Among 12 crystals of space group R-3m, a crystal with an elastic constant C33 of 319.1 GPa, within 20.0 GPa, is sought. Candidates are calculated one after the other with PBEsol in the unnamed code. For each candidate, the volume per atom has been determined in earlier calculations. These values are collected in the table below.

| candidate | volume per atom (Å³) |
|---|---|
| Ca2AuBrO2 | 19.36 |
| MgSn2P2 | 21.83 |
| KCrS2 | 19.62 |
| Mg2SeS | 18.79 |
| Sc3S2 | 18.88 |
| K4CdP2 | 35.06 |
| Lu2C | 19.93 |
| Na3AgO2 | 19.48 |
| TiV2C2 | 10.35 |
| Cs4ZrGeCl12 | 30.25 |
| Ge5SnN8 | 10.51 |
| ZrAlC2 | 11.30 |

Earlier results for crystals of space group R-3m show that those with a larger volume per atom mostly have a lower elastic constant C33. This trend is used to guide the choice of candidates.

A first calculation was made for Lu2C, giving 128.9 GPa. The value is too low. The search moves to a smaller volume per atom. For Ge5SnN8, with 10.51 Å³, the result is 467.3 GPa. Since the result was too high, Mg2SeS was chosen next for its larger volume per atom of 18.79 Å³. A value of 134.8 GPa was obtained. A straight line through the last two results puts the target at a volume per atom of about 14.20 Å³. Of the remaining candidates, ZrAlC2 comes nearest (11.30 Å³), and it gave 312.5 GPa. The target of 319.1 GPa is met by this crystal, so the search is ended here.